**Looking among films that contain nickel for a given density of states near the Fermi level**

I look among 11 films that contain nickel for one with a density of states near the Fermi level of 0.8 states/eV per atom, to within 0.1 states/eV per atom. Each candidate is calculated in turn with PBE in VASP. Table of mean nearest-neighbour distance for the candidates, taken from earlier calculations:

```
candidate       crystal structure    film  mean nearest-neighbour distance (Å)
LuNi2B2C(100)              I4/mmm   3.5 Å                                1.806
NiPtRu2(110)                 P4mm   5.7 Å                                2.563
NiPdSiGe(010)              Pmn2_1   5.7 Å                                2.378
CoNi2Si6(100)              I4/mmm   7.6 Å                                2.324
Ga2Ni3Sb2(001)               C2/m  15.4 Å                                2.433
NiSi(010)                    Pnma   8.4 Å                                2.267
AlNiCu(11-20)                P3m1   4.0 Å                                2.434
Ni2Ge(100)                   Pnma   5.2 Å                                2.376
CoNi3Pt2(100)                C2/m  12.8 Å                                2.538
FeNi2Pt(11-20)              P-6m2   7.9 Å                                2.470
NiCu(11-20)                  R-3m   6.3 Å                                2.432
```

For films that contain nickel, earlier results suggest that the density of states near the Fermi level is mostly higher where the mean nearest-neighbour distance is larger. I pick candidates on that basis.

I begin with NiCu(11-20) and get 1.1 states/eV per atom. Too high, so next a crystal with a smaller mean nearest-neighbour distance: NiSi(010), at 2.267 Å. It gives 0.4 states/eV per atom. A straight line through the last two results puts the target at a mean nearest-neighbour distance of about 2.361 Å. Of the candidates left, Ni2Ge(100) is nearest (2.376 Å), and it gives 0.8 states/eV per atom. This is the crystal I was looking for, and the search ends after three runs.